## The biaxial strain in the (001) plane needed for a chosen volume per atom in In2Au (antifluorite)

For In2Au (antifluorite), which biaxial strain in the (001) plane brings the volume per atom to 22.216 Å³, within 0.020 Å³? We calculate it with PBEsol+D3(BJ), using GPAW. The available runs are at -3, -2, -1 and 0 % only.

Run one, at -3 %: 21.791 Å³.

The current value is too low, and stretching a crystal usually gives it more volume. So the next run uses -1 %. The result is 22.068 Å³.

The linear estimate from the last two runs is about +0.1 %. The nearest setting we can use is 0 %: 22.219 Å³.

That lands within the tolerance around the target 22.216 Å³, and we stop.